Finding the biaxial strain in the (001) plane that gives Si3Ge4Sn (Amm2) the density we want

Here is how I looked for the biaxial strain in the (001) plane that brings the density of Si3Ge4Sn (Amm2) to 4.487 g/cm³, within 0.010 g/cm³. All runs used r2SCAN in VASP. Only -1.2, 0, +1.2 and +2.4 % are available as settings for these runs.

I started at 0 %, which gave 4.452 g/cm³. With the current value too low, and given that stretching a crystal usually lowers its density, the sensible next step was −1.2 %. It produced 4.521 g/cm³. Neither of the adjacent settings −1.2 % and 0 % gets within the tolerance, although 4.487 g/cm³ lies between what they give. The best of them is −1.2 %, with 4.521 g/cm³. By linear interpolation the target would be reached at about −0.6 %, which is not one of the available settings.